## Selecting from crystals that contain aluminium by band gap

The task: find, among 15 crystals that contain aluminium, a crystal whose band gap equals 2.903 eV to within 0.100 eV. LAK calculations in VASP 6.6.1 handle one candidate at a time.

For each candidate, the table gives the mean nearest-neighbour distance known from earlier calculations.

\begin{tabular}{lr}
\hline
candidate & mean nearest-neighbour distance (Å) \\
\hline
Al3AsN4 (P-43m) & 1.9509 \\
Al2GaInP4 (Pm) & 2.3979 \\
GaAlN2 (Pmn2\_1) & 1.9088 \\
Al3W2 (I4/mmm) & 2.6313 \\
Al3Ga2InN6 (P31m) & 1.9305 \\
Al3Pb (Cu3Au type) & 3.1135 \\
Al3BAs2P2 (Pm) & 2.2401 \\
HfAlC2 (R-3m) & 2.2297 \\
LuSc2AlO6 (P-6m2) & 2.0227 \\
LiAlO2 (P3m1) & 1.7716 \\
AlIn4As5 (R3m) & 2.6210 \\
TiAlMo2C2 (P6\_3/mmc) & 2.2506 \\
AlIn3N4 (Pm) & 2.0376 \\
Al2AsP (P-4m2) & 2.4160 \\
AlNi (CsCl type) & 2.5052 \\
\hline
\end{tabular}

Earlier results on crystals that contain aluminium guide the search. In that group, crystals whose mean nearest-neighbour distance is larger mostly have a smaller band gap.

First we compute Al2AsP and find a band gap of 1.994 eV.

The result falls short of the target. Next comes HfAlC2, whose mean nearest-neighbour distance is smaller at 2.2297 Å, and it yields 0.000 eV.

HfAlC2 goes against the rule of thumb and moves away from the target. The mean nearest-neighbour distance alone does not decide, and we go on. Since the value is too low, we choose LiAlO2, with a smaller mean nearest-neighbour distance of 1.7716 Å, and obtain 2.934 eV.

With this the target 2.903 eV is reached, and this crystal is our answer. The search uses three runs.